The aim is to identify the strain along [0001] under uniaxial stress for which Al2GaInN4 (P3m1) exhibits a band gap of 0.87 eV within 0.01 eV. The calculations employ PBE as implemented in VASP. In the present work, only the settings 0, +1, +2 and +3 % were accessible to calculation.

A first calculation is made at 0 %, giving 1.16 eV. A result that is too high at the outermost setting leaves only one direction open. The subsequent run therefore used +2 %, for which the value was 0.97 eV. A linear estimate based on the last two runs places the target near +3.1 %. The closest available setting is +3 %, which yields 0.87 eV. The value thus meets the target of 0.87 eV within the stated tolerance, and the search ends here after three runs.